Calculations with PBEsol in GPAW are used to find the pressure at which the lattice parameter b of TaNb4Ru5 (P2/m) comes to 3.0178 Å, to within 0.0020 Å. Calculations are available only at 0, 2.5, 5 and 7.5 GPa.

The search begins at 0 GPa, where the result is 3.0387 Å. Pressure usually shortens the lattice parameters, as is known. As the value so far is too high, the search continues with 5 GPa, which produces 3.0179 Å. The value is thus close enough to the target of 3.0178 Å, and the search concludes.